**Search among point defects in crystals that contain copper for a target change in volume per atom**

A crystal with a change in volume per atom of 0.76 %, to within 0.09 %, is to be found among 8 point defects in crystals that contain copper. Each candidate is calculated in turn with AM05 in SIESTA. The distance to the site's neighbours of each candidate, known from earlier calculations, is listed in the following table.

| candidate | crystal structure | defect | mean distance to neighbours (Å) |
|---|---|---|---|
| Cu2ZnSnS4 | I-4 | Y-doped, cell of 32 atoms | 2.57 |
| Sr2CuO4 | I4/mmm | N-doped, cell of 35 atoms | 1.83 |
| CuInS2 | I-42d | 25% Pt | 2.35 |
| LiCuAu | Imma | 8.33% Al | 3.02 |
| Al2Cu | CdI2 type | 12.5% Zn | 2.72 |
| Na3CuO2 | Ibam | Cd-doped, cell of 24 atoms | 2.37 |
| Cu2O | Pn-3m | F-doped, cell of 24 atoms | 1.99 |
| CuSnPF | P4/mmm | 12.5% Ag | 2.39 |

For point defects in crystals that contain copper, earlier results indicate that the change in volume per atom mostly falls as the distance to the site's neighbours rises. Candidates were therefore chosen on this basis.

The calculation for the first candidate, N-doped Sr2CuO4, yields 0.88 %. The last value lies above the target. Moving to a larger distance to the site's neighbours, F-doped Cu2O (1.99 Å) is calculated, and 2.89 % is obtained. Contrary to the rule of thumb, F-doped Cu2O lies further from the target. The distance to the site's neighbours alone therefore does not decide the result, and the search goes on. Since the value is too high, a candidate with a larger distance to the site's neighbours is chosen. Y-doped Cu2ZnSnS4 (2.57 Å) gives 0.80 %. The target 0.76 % is thereby met, so this crystal was taken as the one looked for.